### BaSrZr2O6 (P4/mmm): steering its mean nearest-neighbour distance with the biaxial strain in the (001) plane

At which biaxial strain in the (001) plane does the mean nearest-neighbour distance of BaSrZr2O6 (P4/mmm) reach 2.267 Å, to within 0.001 Å? Calculations with PET-MAD-S 1.6 in UPET answer the question. The available runs cover 0, +1, +2 and +3 % and nothing in between.

At +3 %, the first calculation yields 2.274 Å.

So far the result is too high, and stretching a crystal usually moves its atoms apart. That points the search toward +2 %, where the value becomes 2.267 Å. This is within tolerance, so +2 % is the answer, giving 2.267 Å after two runs.